Using VASP with r2SCAN, we search for the biaxial strain in the (010) plane that gives Ta3Mo5 (Pmmm) an in-plane stress of 9.495 GPa, accepting any result within 1.000 GPa of this value. Runs are available at -3, -1.5, +1.5 and +3 % and at no other setting.

Starting at −3 %, we obtain −12.225 GPa. As the current result is too low and more stretching needs more tensile stress, the search continues on the side this indicates, with +1.5 %. That run gives 5.171 GPa. The linear estimate from the last two runs places the target at roughly +2.6 %, so the next run is made at +3 %, the nearest setting available. It gives 9.531 GPa. Since this falls inside the tolerance, the search ends, after three runs in total.